The question is which of 8 crystals that contain aluminium has a minimum direct gap of 0.515 eV, within 0.100 eV. The minimum direct gap is calculated for one candidate at a time with PBE in VASP. The candidates and their volumes per atom, as obtained in earlier calculations, are as follows:

```
candidate   structure  volume per atom (Å³)
YScAl2N4           Cm                 11.16
AlGa2As3       P6_3mc                 23.69
Sc2AlInN4          Cm                 11.18
AlB3N4            R3m                  7.09
LuScAl2O6         R32                  9.88
Al3GaAs3P          Cm                 22.88
ZnAl4CdO8       F-43m                 10.35
AlGa5As2P4       P3m1                 22.09
```

For crystals that contain aluminium, earlier results show that the minimum direct gap is mostly smaller where the volume per atom is larger, so the search follows that trend.

The first candidate is AlGa5As2P4, and its minimum direct gap comes out at 0.803 eV. That is too high, so the next candidate should have a volume per atom that is larger: AlGa2As3, with 23.69 Å³. It gives 0.509 eV. That matches the target of 0.515 eV, and the search ends after two runs.